Which biaxial strain in the (110) plane gives Pb2SeS (P4/mmm) the density I want

To find the biaxial strain in the (110) plane at which the density of Pb2SeS (P4/mmm) comes to 8.70 g/cm³, give or take 0.04 g/cm³, I did a series of LDA runs in Quantum ESPRESSO. I have -2.4, -1.2, 0, +1.2 and +2.4 % to choose from when setting up runs, and nothing in between.

First run: +1.2 %, result 8.14 g/cm³.

The result so far is too low. Since stretching a crystal usually lowers its density, I moved to 0 %, which gives 8.31 g/cm³.

By a straight line through the two latest results the target lies at about -2.8 %. At -2.4 %, the closest available, I get 8.69 g/cm³.

This lies within the tolerance, which ends the search after three runs.

Here are all the runs described above, in the order I made them.

\begin{tabular}{lr}
\hline
strain (\%) & density (g/cm³) \\
\hline
1.2 & 8.14 \\
0 & 8.31 \\
-2.4 & 8.69 \\
\hline
\end{tabular}